The question here is what pressure brings the band gap of RuC3Br2O3 (C2/m) to 4.772 eV, within 0.030 eV. Runs with G0W0@HSE06 in VASP are used to find it. Before these calculations, all structures were relaxed with a different method, HSE06+D3. Calculations exist at 0, 2, 4 and 8 GPa. Settings in between were not run.

A first run is made at 2 GPa. It gives 4.935 eV.

The value is above the target, and a single run does not show the direction to take. A second run at 4 GPa gives 4.785 eV. This is within the tolerance, and the search ends after two runs.